Among 15 crystals of space group I4/mmm, we look for one whose formation energy lies within 0.10 eV/atom of -0.84 eV/atom. The calculations use VASP at the PBEsol level, one candidate at a time.

Values of mean nearest-neighbour distance from earlier calculations are available for all candidates:

```
candidate    mean nearest-neighbour distance (Å)
TlNi2S2                                    2.426
Pd3Mo                                      2.705
Hf2MoN3                                    2.162
Li3SbO4                                    2.013
MnNi2                                      2.425
Ti4AlCu3                                   2.699
Zn2AlCu5                                   2.552
Ta2PtRu                                    2.788
Lu2InN3                                    2.322
CeCo2Si2                                   2.417
SrMnPbBi                                   3.039
Y2MgO4                                     2.022
SrZn2Ge2                                   2.702
Sr3Mo2O7                                   2.121
Mn2CoNi12Pd                                2.459
```

The choice of candidate is guided by earlier results for crystals of space group I4/mmm: in these, the mean nearest-neighbour distance and formation energy mostly rise together, so a larger mean nearest-neighbour distance points to a higher formation energy.

The calculation for Zn2AlCu5, the first candidate, yields a formation energy of -0.15 eV/atom.

The result lies above the target. We therefore move to a smaller mean nearest-neighbour distance and try Lu2InN3 (2.322 Å), which gives -1.33 eV/atom.

Linear estimate for the mean nearest-neighbour distance at the target: about 2.418 Å. Nearest remaining candidate: CeCo2Si2, at 2.417 Å, giving -0.80 eV/atom.

The value is close enough to -0.84 eV/atom, so this is the crystal required.